**Finding the biaxial strain in the (0001) plane that gives GaAl3N4 (P3m1) the wanted mean nearest-neighbour distance**

This entry tracks the search for the biaxial strain in the (0001) plane that brings the mean nearest-neighbour distance of GaAl3N4 (P3m1) to 1.9194 Å, within 0.0020 Å, using PW91 calculations in SIESTA 5.4.2. The available runs cover -1.5, 0, +1.5 and +3 %, and nothing in between or beyond.

At +1.5 %, the first result is 1.9271 Å. So far the result is too high. We know that stretching a crystal usually moves its atoms apart, so the search moves to −1.5 %. That run gives 1.9025 Å. A straight line through the last two runs reaches the target at about +0.6 %. The nearest available setting is 0 %, which gives 1.9187 Å. This is close enough to the target of 1.9194 Å, and the search ends after three runs.